Crystals of space group R3m with a specified elastic constant C13

The task is to find, among 12 crystals of space group R3m, one with an elastic constant C13 within 7.00 GPa of 114.18 GPa. Each candidate requires a separate SevenNet-0 calculation in SevenNet. The table lists the volume per atom of each candidate as obtained in earlier calculations.

```
candidate,volume per atom (Å³)
Hf2GeN4,12.37
ZrCrCN,10.67
CuBiSe2,27.99
ZnNiTe2,26.22
Si4GeSnC4,13.39
MgInAsSe,28.45
CaInAsSe,32.92
TiMo2Si2C5,11.85
ZnSiN2,10.82
Cu3AgPt,14.18
Ti4CrFe2Co,13.22
HfTa2Nb2C5,11.57
```

Rule from earlier results, limited to crystals of space group R3m: a larger volume per atom mostly goes with a lower elastic constant C13. This rule guides the choice.

Run 1: ZnNiTe2, 30.26 GPa.

The value is below the target, which calls for a smaller volume per atom. Si4GeSnC4, at 13.39 Å³, gives 94.69 GPa.

Too low. Next: ZnSiN2, with a smaller volume per atom (10.82 Å³). Result: 104.84 GPa.

The result falls short of the target. The next candidate has a smaller volume per atom: ZrCrCN (10.67 Å³), giving 111.72 GPa.

The tolerance is met, and this crystal is the one looked for. The search took four runs.